A series of PBEsol calculations in VASP 6.6.1 was undertaken to establish the share of Ge replaced by Sn at which the linear thermal expansion coefficient at 300 K of Ge (diamond) lies within 0.06 ×10⁻⁶/K of 5.21 ×10⁻⁶/K. Calculations can be carried out only at the following settings: 0, 37.5, 50, 87.5 and 100 %.

The initial run was made at 100 % and produced 4.83 ×10⁻⁶/K.

The starting setting was the most extreme one available. Its value fell short of the target. Settings on the far side do not exist, so the search moved the other way. With 87.5 %, the value is 5.18 ×10⁻⁶/K. The result is within the tolerance, so no further runs are required.